Which of 15 films with (10-10) faces has an electron affinity of 3.541 eV, within 0.080 eV? Candidates are calculated one at a time with PBEsol using GPAW. The structures used here come from an earlier relaxation with PBE. Earlier calculations give the band gap for every candidate. They are listed here.

<table>
<tr><th>candidate</th><th>crystal structure</th><th>film</th><th>band gap (eV)</th></tr>
<tr><td>CdTe(10-10)</td><td>wurtzite</td><td>4.0 Å</td><td>1.9</td></tr>
<tr><td>Zn4TeS3(10-10)</td><td>–</td><td>13 Å, Te at the surface</td><td>0.7</td></tr>
<tr><td>AlN(10-10)</td><td>wurtzite</td><td>13.6 Å</td><td>2.7</td></tr>
<tr><td>ZnO(10-10)</td><td>wurtzite</td><td>8.5 Å</td><td>1.0</td></tr>
<tr><td>Cd3Te2Se(10-10)</td><td>–</td><td>12 Å, Se at the surface</td><td>1.1</td></tr>
<tr><td>Sc2InN3(10-10)</td><td>P-3m1</td><td>8.5 Å</td><td>0.3</td></tr>
<tr><td>PbSnS2(10-10)</td><td>R-3m</td><td>7.3 Å</td><td>0.8</td></tr>
<tr><td>Zn4SeS3(10-10)</td><td>–</td><td>13 Å, Se at the surface</td><td>1.7</td></tr>
<tr><td>SiC(10-10)</td><td>P6_3mc</td><td>8.0 Å, H-capped</td><td>2.6</td></tr>
<tr><td>Cd3Te2S(10-10)</td><td>–</td><td>12 Å, S at the surface</td><td>0.9</td></tr>
<tr><td>Ga3InN4(10-10)</td><td>–</td><td>11 Å, In at the surface</td><td>0.4</td></tr>
<tr><td>CsTlI2(10-10)</td><td>P-3m1</td><td>9.0 Å</td><td>3.0</td></tr>
<tr><td>GaAs(10-10)</td><td>wurtzite</td><td>10.5 Å</td><td>0.9</td></tr>
<tr><td>Al5GaAs6(10-10)</td><td>P31m</td><td>18.2 Å</td><td>1.2</td></tr>
<tr><td>ScAl2Ga3N6(10-10)</td><td>P31m</td><td>9.8 Å</td><td>2.2</td></tr>
</table>

Candidates are chosen with one trend in mind. In earlier results for films with (10-10) faces, those with a larger band gap mostly show a smaller electron affinity.

1. The search starts with Zn4TeS3(10-10). The result is 3.756 eV.
2. The value is too high. The next crystal, ZnO(10-10), has a larger band gap of 1.0 eV. The result is 4.922 eV.
3. ZnO(10-10) did not follow the tendency. Its result is further from the target. The band gap is not the whole story, and the search goes on. We need a larger band gap and take SiC(10-10), with 2.6 eV. It returns 2.369 eV.
4. A linear estimate from the last two results points to a band gap near 1.9 eV. The closest remaining candidate is CdTe(10-10) (1.9 eV). Its result is 3.531 eV.

This crystal meets the target. No further candidates were checked.